At which share of Co replaced by Au does the lattice parameter a of Co2Ag (CdI2 type) come to 2.690 Å, within 0.005 Å? This was determined from PET-OMat-S calculations in UPET 0.3.1. Only the settings 0, 5.56, 12.5 and 25 % are accessible in the present set of runs.

The first run, at 5.56 %, gives 2.677 Å. A second run at 25 %, made because the first value was too low and the direction not yet known, yields 2.745 Å. Linear estimation from the last two results places the target near 9.3 %, so we ran 12.5 %, which yields 2.701 Å. Linear interpolation between the results for the adjacent settings 5.56 % and 12.5 % reaches the target of 2.690 Å at about 9.3 %, but no available setting lies there. Both results fall outside the tolerance, and the closer one, 2.701 Å, belongs to 12.5 %.